Calculations with r2SCAN in VASP 6.6.1 were used to find, among 16 films that contain selenium, one whose ionisation energy is 6.16 eV, within 0.08 eV. One candidate was calculated at a time. The calculations were done on structures that had previously been relaxed with PBEsol. From earlier calculations, the following values of band gap are available for the candidates:

| candidate | crystal structure | film | band gap (eV) |
|---|---|---|---|
| Sb2TeSeS(010) | P2_1/m | 8.1 Å | 1.4 |
| SnPbSe2(11-20) | R-3m | 8.5 Å | 1.0 |
| Sn2PbSe3(11-20) | P-3m1 | 4.2 Å | 1.5 |
| LaBiSe2O(101) | P4/nmm | 7.9 Å | 0.3 |
| Pb3SeS2(001) | Immm | 19.0 Å | 0.3 |
| MgCdSeS(11-20) | R3m | 8.3 Å | 2.7 |
| Cd2HgSe2S(100) | Imm2 | 4.3 Å | 1.8 |
| Ge3TeSeS(010) | Cm | 9.9 Å | 0.7 |
| PdPtSe4(010) | P2_1/c | 11.8 Å | 0.3 |
| ZnCd4Se2S3(100) | Imm2 | 4.1 Å | 2.6 |
| Sn5Te4Se(11-20) | R-3m | 4.4 Å | 1.0 |
| GeSb2Se4(11-20) | R-3m | 7.6 Å | 0.8 |
| Pb4Te2SeS(010) | C2/m | 8.8 Å | 1.2 |
| Sn2Sb2Te4Se(010) | Cm | 6.1 Å | 0.6 |
| MgZnSeS(11-20) | R3m | 10.0 Å | 2.9 |
| Si5Se2O8(001) | – | 9 Å, Se at the surface | 2.9 |

For films that contain selenium, a larger band gap has been found in earlier results to go mostly with a higher ionisation energy. The choice was guided by this.

First, GeSb2Se4(11-20) was calculated, with a result of 4.96 eV. To bring the result up, ZnCd4Se2S3(100) was taken next, as its band gap of 2.6 eV is larger. It gave 6.15 eV. This agrees with the target of 6.16 eV within the tolerance, and the search was concluded with this crystal. In total, two runs were made.